# Screening crystals of three elements by Debye temperature

Which of 10 crystals of three elements has a Debye temperature of 392.31 K, within 20.00 K? We calculate the Debye temperature with SevenNet-0 in SevenNet, one candidate after another.

For all candidates, the mean atomic mass is known in advance, as the following table shows.

```
candidate  structure  mean atomic mass (u)
Co2CuAg        P-6m2                 72.32
ZnSiO3          Pnma                 28.29
Ba2NbO4       I4/mmm                 61.65
TiSiO4          Fmmm                 23.32
GaB3As4         Pmm2                 50.23
CaV2O6         Fm-3m                 26.44
MnFeB2          Amm2                 33.10
Ta2NbC3         Amm2                 81.81
Zn2SeS         P-4m2                 60.45
Ge2SeS          R-3m                 64.07
```

Earlier results establish a rule that holds for crystals of three elements: as the mean atomic mass rises, the Debye temperature mostly falls. This rule steers the search. For the first candidate, CaV2O6, the calculation yields 717.53 K. We continue with Ge2SeS, whose mean atomic mass is higher at 64.07 u, because the last result is too high. This yields 305.28 K. Drawing a straight line through the two latest results, we expect the target at a mean atomic mass of about 56.13 u. We take Zn2SeS, at 60.45 u the closest left, and obtain 281.82 K. For Zn2SeS, the result departs from the target despite the rule of thumb. The mean atomic mass alone does not determine the outcome. To bring the result up, we take a crystal with a lower mean atomic mass, namely GaB3As4 at 50.23 u. Its result is 381.48 K. This crystal meets the target of 392.31 K, and the search stops.